Which of 14 films that contain selenium has an electron affinity of 4.2 eV, within 0.1 eV? The electron affinity is calculated with WC in SIESTA 5.4.2, one candidate at a time.

Earlier calculations give the band gap of each candidate:

| candidate | crystal structure | film | band gap (eV) |
|---|---|---|---|
| Sn2Sb2Se5(010) | Cm | 5.9 Å | 1.051 |
| GaCuSe2(110) | I-42d | 11.9 Å | 0.990 |
| Mg2Zn2SeS3(11-20) | P3m1 | 7.9 Å | 2.860 |
| Ga2Se3(10-11) | R-3c | 8.0 Å | 0.765 |
| SnPbSeS(11-20) | R3m | 12.6 Å | 1.158 |
| Ba2PbSe3(001) | – | 9 Å, Ba at the surface | 1.303 |
| Mg2PbSe3(001) | – | 9 Å, Mg at the surface | 0.309 |
| CdSe(10-10) | – | 11 Å, Se at the surface | 1.245 |
| Cd3Se2S(10-10) | – | 11 Å, S at the surface | 1.385 |
| HfTiSeO3(001) | – | 7 Å, Se at the surface | 1.281 |
| La3B3Se2O7(010) | – | 8 Å, Se at the surface | 1.644 |
| ZnCdTeSe(11-20) | R3m | 4.4 Å | 2.332 |
| Cd3TeSe2(10-10) | – | 11 Å, Te at the surface | 0.798 |
| PbSe(001) | – | 9 Å, Pb at the surface | 0.789 |

In earlier results for films that contain selenium, band gap and electron affinity mostly move in opposite directions. A candidate with a larger band gap is therefore expected to have a smaller electron affinity. The search starts with SnPbSeS(11-20), which gives 3.4 eV. Below the target. Mg2PbSe3(001) has a smaller band gap, 0.309 eV, and gives 4.7 eV. The last two results, joined by a straight line, reach the target at a band gap of about 0.636 eV. Of those left, Ga2Se3(10-11) (0.765 eV) is closest. It gives 5.0 eV. The result for Ga2Se3(10-11) moved away from the target, against the rule of thumb. So the band gap is not all that counts. The search continues. Since the value is too high, Sn2Sb2Se5(010) is tried next for its larger band gap of 1.051 eV. It gives 3.7 eV. A straight line through the last two results puts the target at a band gap of about 0.941 eV. GaCuSe2(110) comes nearest among those left, at 0.990 eV, and gives 4.2 eV. This is the crystal that was looked for, so the search ends.